**Adjusting pressure to set the lattice parameter a of MgAg2 (Cmcm)**

The aim is to find the pressure at which the lattice parameter a of MgAg2 (Cmcm) equals 8.553 Å to within 0.010 Å. Calculations were performed with PBEsol in VASP 6.6.1. Calculations are available only at 0, 4, 8 and 12 GPa.

The search starts at 0 GPa, with a result of 8.803 Å.

The result is too high. The side of the next step is fixed by the fact that pressure usually shortens the lattice parameters, and the run at 4 GPa gave 8.678 Å.

A linear estimate based on the last two runs gives about 8.0 GPa. Of the available settings, 8 GPa is closest. It yields 8.581 Å.

The value approached the target but did not reach it. The next run, at 12 GPa, yields 8.507 Å.

The results at the neighbouring settings 8 GPa and 12 GPa enclose the target of 8.553 Å, and both miss it by more than the tolerance. The closest value, 8.581 Å, belongs to 8 GPa. Linear interpolation places the target near 9.5 GPa.

The following table lists all runs in chronological order.

```
pressure (GPa)  a (Å)
0               8.803
4               8.678
8               8.581
12              8.507
```